### Screening films that contain germanium for a given work function

Among 11 films that contain germanium, one is sought whose work function equals 3.46 eV within 0.05 eV. Each candidate is calculated in turn with PBEsol in VASP 6.6.1. For each candidate, the mean nearest-neighbour distance has already been calculated. These values are given in the table that follows.

```
candidate          crystal structure                    film  mean nearest-neighbour distance (Å)
Sc2AgAuGe2(10-10)                  –  8 Å, Au at the surface                               2.6547
NiPdGe2(010)                  Pmc2_1                  12.0 Å                               2.3966
ZnCoRuGe(110)                  F-43m                   6.2 Å                               2.4664
Ti2Ni2SiGe(010)               P2_1/m                   7.3 Å                               2.3622
NiGe(010)                       Pnma                   5.2 Å                               2.3114
ZrGeTe(100)                   P4/nmm                  15.5 Å                               2.8084
LaScGe(100)                   I4/mmm                   6.5 Å                               2.9193
Pd2SiGe(010)                  P2_1/m                   6.9 Å                               2.3960
TiSiGe(010)                     Fdd2                   8.6 Å                               2.5618
Fe5Si2Ge3(10-10)                   –  7 Å, Si at the surface                               2.3648
WSiGe(110)                      I4mm                   9.2 Å                               2.5444
```

In earlier results for films that contain germanium, those with a larger mean nearest-neighbour distance mostly had a smaller work function. The search relies on this trend when choosing candidates.

For the first candidate, ZnCoRuGe(110), the calculated work function is 4.83 eV. This is too high, so the next candidate should have a larger mean nearest-neighbour distance: LaScGe(100), with 2.9193 Å. It gives 3.26 eV. A straight line fitted to the previous two results reaches the target at a mean nearest-neighbour distance of about 2.8616 Å. Of those not yet calculated, ZrGeTe(100) (2.8084 Å) comes nearest and yields 4.19 eV. The interval from 2.8084 Å to 2.9193 Å is where, according to the results and the guiding rule, the mean nearest-neighbour distance of the wanted crystal should lie. None of the candidates not yet computed falls inside it, and the search therefore ended without a result. Its closest approach was LaScGe(100), at 3.26 eV.